# Finding the share of K replaced by Cs at which KNaSe (half-Heusler) reaches a given lattice parameter a

For KNaSe (half-Heusler), the lattice parameter a depends on the share of K replaced by Cs. The aim is a lattice parameter a of 7.8720 Å, within 0.0300 Å. We calculate it with r2SCAN in GPAW 26.7.0. Only the settings 0, 25, 50, 75 and 100 % can be computed. Values between them are not available.

At 0 %, the starting point, the value is 7.2821 Å. The value from the first run is too low. That run used the outermost setting, so nothing lies further in that direction. We therefore turn to 50 %, and obtain 7.5739 Å.

The direction was correct, yet the target was not reached. We continue to 75 %. The result is 7.7195 Å. The step was in the right direction but too small. The next setting is 100 %. There the value is 7.8704 Å. This lies within the tolerance of the target, so the search ends.